A screen of crystals of space group Amm2 for a given mean nearest-neighbour distance

The question here is which of the 13 crystals of space group Amm2 comes to a mean nearest-neighbour distance of 2.4166 Å, to within 0.0300 Å. Calculations are done one candidate at a time, with MACE-MPA-0 in MACE.

Each candidate's mean atomic mass, known in advance, is as follows.

```
candidate,mean atomic mass (u)
Nb2Co5Ir,84.09
Hf3NbO8,63.03
TaMoSi2Ge2,79.72
Au4SnPbP4,123.77
NaLi2S3,22.18
ZrTiGe2O6,38.03
In3Pt3BC,119.07
NbW,138.37
BaSrHf2O6,67.79
K4BiSbO5,51.56
Co3Au3Sn2,125.64
ZrHf3N2,109.12
CsCN,52.98
```

The choice was guided by earlier results for crystals of space group Amm2: where the mean atomic mass is higher, the mean nearest-neighbour distance is mostly larger as well.

A first calculation for CsCN returns 1.8741 Å. With the result too low, the next choice is Co3Au3Sn2, which has a higher mean atomic mass (125.64 u). The calculation gives 2.6166 Å. On a linear estimate the target corresponds to a mean atomic mass of about 106.07 u. Among those left, ZrHf3N2 lies closest with 109.12 u. Its result is 2.2391 Å. Draw a straight line through the last two results. It reaches the target near a mean atomic mass of 116.89 u. The closest remaining candidate is In3Pt3BC (119.07 u), and it gives 2.3541 Å. Taking the last two results as points on a straight line places the target at a mean atomic mass near 124.48 u. With 123.77 u, Au4SnPbP4 is the nearest remaining candidate. It gives 2.4122 Å. The result lies within the tolerance, which makes this the crystal being looked for.